This memo tracks a search over 11 crystals of four elements. Target density: 5.84 g/cm³, within 0.20 g/cm³. Runs use PBE in ABINIT, one crystal at a time. For every candidate, the mean atomic mass is known in advance. It is given below.

| candidate | structure | mean atomic mass (u) |
|---|---|---|
| NaZr2BiO6 | P4mm | 51.0 |
| ZrSnPb2O6 | Fm-3m | 72.0 |
| Ga4SbAs2P | P-42m | 72.7 |
| Ga2In2AsN3 | Pm | 60.8 |
| Li4GeS2O2 | Cmcm | 21.8 |
| CaLiAlF6 | P312 | 20.9 |
| ZrNbPb2O6 | Fm-3m | 69.5 |
| CaTi2PbO6 | P4/mmm | 43.9 |
| Li6AgBiO6 | R-3m | 32.5 |
| Cs2Al2SO3 | R-3m | 50.0 |
| LaScAl2O6 | P-3m1 | 33.4 |

For crystals of four elements, earlier results show a trend: those with a higher mean atomic mass mostly have a higher density. The search uses this.

1. ZrNbPb2O6 is calculated first and gives 8.14 g/cm³.
2. Too high, so we look for a lower mean atomic mass. CaTi2PbO6 has 43.9 u. It gives 6.04 g/cm³.

That matches the target of 5.84 g/cm³. This is the crystal sought.